Which of 13 crystals that contain cadmium has a longitudinal speed of sound of 4.340 km/s, within 0.050 km/s? To find out, we calculate the longitudinal speed of sound with PBEsol in VASP for one candidate after another. We already have the volume per atom of every candidate from earlier calculations. These values are:

```
candidate    structure  volume per atom (Å³)
CdSnAs2          P-4m2                  28.0
Cd3PbF8          Pm-3m                  14.0
Al2CdTe4           I-4                  31.7
Cd5Te4Se           I-4                  32.9
CdCu2SiSe4       I-42m                  22.0
ZnCd2S3          I-4m2                  22.8
ZnCdSe4         P2_1/c                  22.1
Zn2CdBr4F2      I4/mmm                  24.4
CdHgS2            P3m1                  25.2
CdAu3       Cu3Au type                  17.5
Zn3CdO4           Pmm2                  12.8
Zn5CdTe5S         P3m1                  27.4
Cd3Te2Se         I-4m2                  32.1
```

For crystals that contain cadmium, earlier results suggest that a larger volume per atom usually comes with a lower longitudinal speed of sound, and the search follows this. The search begins with Zn5CdTe5S, and the result is 3.753 km/s. The value lies below the target. The next candidate, CdCu2SiSe4, has a smaller volume per atom of 22.0 Å³ and yields 4.334 km/s. This crystal is the one the search was for. It took two runs to find it.